# Which biaxial strain in the (001) plane gives NiPdGe2 (Pmc2_1) the density I wanted

Here the goal is a density of 8.87 g/cm³ for NiPdGe2 (Pmc2_1), to within 0.02 g/cm³, by adjusting the biaxial strain in the (001) plane. I did the calculations with r2SCAN in VASP 6.6.1. Runs are only possible at -4.5, -3, -1.5 and 0 %, so I'll stick to those.

I started at 0 % and got 8.76 g/cm³. At this point the value is too low. Since stretching a crystal usually lowers its density, I moved to -3 %, which gave 8.95 g/cm³. From a linear estimate on the last two runs, the target should be at about -1.7 %. I went with -1.5 %, the nearest option, and it gives 8.87 g/cm³. That falls inside the tolerance, and the search took three runs in total.

If it helps, all the runs mentioned above are collected below, oldest first.

```
strain (%),density (g/cm³)
0,8.76
-3,8.95
-1.5,8.87
```